To find the thickness of a film with (110) faces at which GaAs (zinc blende) has a minimum direct gap of 1.041 eV, within 0.050 eV, a series of WC calculations was run in SIESTA. Only the settings 4, 8, 12.1 and 16.1 Å were available for the runs.

Starting from 8 Å, the first result is 1.336 eV. This is too high, and a single run does not show which direction to go, so a second run is made at 4 Å. It gives 1.841 eV. Since the change was in the wrong direction, the next calculation goes to the other side, to 16.1 Å, and gives 0.876 eV. As the target lies between the results for 8 Å and 16.1 Å, we choose 12.1 Å, in between, and obtain 1.032 eV. The result lies within the tolerance, and the search is complete after four runs.